# Matching a set Fermi velocity within a group of crystals that contain nitrogen

The search looks among 12 crystals that contain nitrogen for one with a Fermi velocity of 4.665 ×10⁵ m/s, within 0.200 ×10⁵ m/s. Each candidate is calculated in turn with optB86b-vdW in VASP 6.6.1. The crystal structures had been relaxed with r2SCAN before these calculations. The mean atomic mass of each candidate is already known. It is listed below.

\begin{tabular}{lr}
\hline
candidate & mean atomic mass (u) \\
\hline
Ta2CN (P3m1) & 97.0 \\
TiN (P6\_3/mmc) & 30.9 \\
WN (wurtzite) & 98.9 \\
HfMoCN (P3m1) & 75.1 \\
TaN (wurtzite) & 97.5 \\
AlWN2 (P3m1) & 59.7 \\
TaWN2 (P3m1) & 98.2 \\
ZrN (rock salt) & 52.6 \\
ZrTiN2 (P4/mmm) & 41.8 \\
Ca2N (R-3m) & 31.4 \\
NbN (wurtzite) & 53.5 \\
InN (WC type) & 64.4 \\
\hline
\end{tabular}

For crystals that contain nitrogen, earlier results link a higher mean atomic mass with a lower Fermi velocity in most cases. The choice of the next candidate followed this rule. The first candidate is Ta2CN. Its Fermi velocity is 3.452 ×10⁵ m/s. This falls short of the target. HfMoCN is chosen next, since its mean atomic mass of 75.1 u is lower. The result is 3.206 ×10⁵ m/s. HfMoCN does not follow the rule of thumb. Its result lies further from the target. Other factors besides the mean atomic mass play a part. The search continues. With the result too low, AlWN2 is taken next, as its mean atomic mass of 59.7 u is lower. It gives 2.400 ×10⁵ m/s. For AlWN2, the value went the wrong way. So the mean atomic mass alone does not decide the result. The search goes on. Since the result falls short of the target, we moved to a lower mean atomic mass and calculated TiN (30.9 u), obtaining 4.798 ×10⁵ m/s. The crystal meets the condition. The search took four runs.